Among 8 crystals of space group R-3m that contain nitrogen, we want one with an elastic constant C11 of 326.3 GPa, accepting a deviation of up to 9.0 GPa. The candidates are run one by one with LDA in SIESTA 5.4.2. For each candidate, the formation energy is known from previous calculations, as listed below.

| candidate | formation energy (eV/atom) |
|---|---|
| ZrPbN2 | −1.121 |
| CdGeN2 | 0.454 |
| Sc2CN | −1.419 |
| CaCN2 | −1.185 |
| YAlN2 | −1.878 |
| NaN3 | −0.469 |
| In2CN | 0.671 |
| BaZrN2 | −1.751 |

We let earlier results guide the search. For crystals of space group R-3m that contain nitrogen, those with a higher formation energy have mostly shown a lower elastic constant C11.

Our first calculation was for CdGeN2. Its elastic constant C11 is 105.9 GPa. Since the value is too low, we picked ZrPbN2, which has a lower formation energy of −1.121 eV/atom. The result is 331.6 GPa. The result lies close enough to 326.3 GPa, which makes this crystal the one we wanted. The search ended after two runs.